## Searching crystals that contain hafnium for a target mean nearest-neighbour distance

Using r2SCAN in VASP, we go through 11 crystals that contain hafnium one by one, looking for a mean nearest-neighbour distance of 2.2866 Å within 0.0200 Å. The table below lists the mean atomic mass of each candidate, which is already known.

| candidate | structure | mean atomic mass (u) |
|---|---|---|
| HfGe3 | I4/mmm | 99.09 |
| Ba3HfSn2O9 | P4/mmm | 64.79 |
| Hf6TaNbC8 | C2/m | 90.06 |
| Hf3CN2 | C2/m | 95.92 |
| Hf3Pt4Si | Pm | 167.98 |
| HfTi2Pb3O9 | Cmmm | 69.32 |
| HfTa2NbC4 | Cm | 85.17 |
| HfSiGeSnO8 | Cmmm | 43.83 |
| SrHfO3 | Pnma | 62.82 |
| ZrHfH4 | R-3m | 45.62 |
| Hf2TiNbO8 | Cmm2 | 52.15 |

In earlier results for crystals that contain hafnium, the ones whose mean atomic mass is higher mostly have a mean nearest-neighbour distance that is larger, so the mean atomic mass is a useful guide here.

1. We start with Hf2TiNbO8, which gives a mean nearest-neighbour distance of 2.0155 Å.
2. Too low a value calls for a higher mean atomic mass. The candidate Hf6TaNbC8, with 90.06 u, is calculated next and gives 2.2820 Å.

That matches the target of 2.2866 Å, and the search ends after two runs.